**Screening crystals of the CsCl type by longitudinal speed of sound**

The aim is to find, among 11 crystals of the CsCl type, one with a longitudinal speed of sound of 3.389 km/s, give or take 0.060 km/s. Candidates are calculated one by one with PET-MAD-S 1.6 in UPET 0.3.1. The mean atomic mass of each candidate is already known and is listed below.

\begin{tabular}{lr}
\hline
candidate & mean atomic mass (u) \\
\hline
ZrRu & 96.1 \\
MgAu & 110.6 \\
LaTe & 133.3 \\
ScCd & 78.7 \\
NbW & 138.4 \\
YCd & 100.7 \\
YAu & 142.9 \\
ZrNi & 75.0 \\
RuSi & 64.6 \\
InRh & 108.9 \\
YZn & 77.1 \\
\hline
\end{tabular}

Earlier results for crystals of the CsCl type show that those with a higher mean atomic mass mostly have a lower longitudinal speed of sound, which helps guide the choice. First up is InRh, which gives 4.354 km/s. Too high, so the next pick has a higher mean atomic mass. That is LaTe, at 133.3 u, and it comes out at 3.367 km/s. That matches 3.389 km/s closely enough, so this crystal is the one.